**Finding the biaxial strain in the (001) plane at which GeSn2Pb5 (Pmm2) reaches a set mean nearest-neighbour distance**

Sought is the biaxial strain in the (001) plane that brings the mean nearest-neighbour distance of GeSn2Pb5 (Pmm2) to 2.8555 Å, to within 0.0010 Å, as calculated with MACE-MPA-0 in MACE 0.3.16. Runs can be done only at 0, +1, +2 and +3 %.

A first calculation at +1 % yields 2.8495 Å.
Here the value is too low. It is known that stretching a crystal usually moves its atoms apart, so +3 % is chosen next. The run gives 2.8624 Å.
By a linear estimate from the last two runs, the target lies near +1.9 %. The closest setting available, +2 %, gives 2.8559 Å.
Since this lies within the tolerance of the target value, no further runs are needed.